The share of Al replaced by In at which Al3BSb2As2 (Amm2) reaches the wanted lattice parameter a

The lattice parameter a of Al3BSb2As2 (Amm2) should come to 4.06 Å, within 0.01 Å. I searched for the share of Al replaced by In that does this, using PBEsol in VASP 6.6.1. The calculations can only be done at 0, 33.3, 66.7 and 100 %, so those are the values to pick from.

I started at 100 %. That gave 4.22 Å. My first run was at an end of the range. The value came out too high. That leaves settings on one side only, so I moved to 66.7 %. It gives 4.16 Å. A straight line through the last two runs reaches the target at about 11 %. The nearest available setting is 0 %. It gave 4.02 Å. A linear estimate from the last two runs puts the target near 19 %. I used 33.3 %, the closest setting available. The result was 4.06 Å. This lies within the tolerance of the target. The search took four runs.